# Matching a desired effective electron mass within crystals of space group P3m1

Among 13 crystals of space group P3m1, we seek one with an effective electron mass of 0.160 mₑ to within 0.030 mₑ, calculating the effective electron mass with MS2 in VASP for one candidate at a time.

The band gap of each candidate, known from earlier calculations, is listed below.

| candidate | band gap (eV) |
|---|---|
| Cd4Te2SeS | 0.464 |
| Al2GaSb2As | 0.826 |
| MgGeN2 | 0.328 |
| Si3SnO8 | 3.472 |
| SiSn3O8 | 2.213 |
| YAlO3 | 3.179 |
| Lu2YSc3O9 | 3.761 |
| AlInP2 | 1.800 |
| GaAlP2 | 1.869 |
| AlBP2 | 0.899 |
| ScAlP2 | 1.942 |
| Al2BSb2As | 0.421 |
| Ca2AsCl | 2.033 |

Previous results for crystals of space group P3m1 reveal a positive correlation: those with a larger band gap mostly exhibit a larger effective electron mass. This informs the order of evaluation.

The search starts with ScAlP2, yielding 0.818 mₑ. Since the result lies above the target, the next candidate should have a smaller band gap. The choice is MgGeN2 (0.328 eV), giving 0.119 mₑ. From a linear estimate through the last two points, the target should lie at a band gap of approximately 0.423 eV. We therefore calculate Al2BSb2As (0.421 eV), the nearest remaining candidate, obtaining 0.174 mₑ. The target is met by Al2BSb2As, at 0.174 mₑ, after three runs.